Selecting one of the crystals of space group Amm2 by its density of states near the Fermi level

Calculations with PBE in GPAW 26.7.0 were made one candidate at a time to find which of 11 crystals of space group Amm2 had a density of states near the Fermi level of 0.62 states/eV per atom, with a tolerance of 0.01 states/eV per atom. Before these calculations, the structures had been relaxed with a different method, LDA. The table below lists the mean atomic mass of the candidates, which was known before the search began.

| candidate | mean atomic mass (u) |
|---|---|
| TiTaAl4 | 56.12 |
| Mg3Hf3Tl2 | 127.14 |
| In3Ag2Au | 126.19 |
| SrHfPt2 | 164.07 |
| BaHfPt2 | 176.50 |
| Cu3Au3Sn2 | 127.37 |
| Cu3Au3Bi2 | 149.94 |
| Ag2AuSb3 | 129.66 |
| In2Cu3Au3 | 126.40 |
| CaHfPt2 | 152.18 |
| LaHfPt2 | 176.89 |

Among crystals of space group Amm2, a higher mean atomic mass had mostly gone with a higher density of states near the Fermi level in earlier results. The choice of candidates followed this trend.

1. The first crystal calculated was Cu3Au3Bi2. Its density of states near the Fermi level came out at 0.35 states/eV per atom.
2. As the value was below the target, LaHfPt2 was calculated next, having a higher mean atomic mass, 176.89 u. It gave 0.62 states/eV per atom.

It was thus the crystal that had been looked for, with a result matching the target of 0.62 states/eV per atom.